The aim here is to find the biaxial strain in the (0001) plane at which the density of GaN (wurtzite) comes to 6.078 g/cm³, within 0.009 g/cm³. Each step is a PBEsol calculation run in VASP. Calculations are available only at -1, -0.5, 0, +0.5 and +1 %, so the answer has to be one of these settings.

Starting at -1 %, we find 6.215 g/cm³. At present the result is too high. We know that stretching a crystal usually lowers its density, and this points towards -0.5 %. That setting gives 6.167 g/cm³. From a straight line through the two latest points, the target should lie at roughly +0.43 %. A run at +0.5 %, the nearest setting to this, yields 6.074 g/cm³. That is close enough to 6.078 g/cm³, and the search stops after three runs.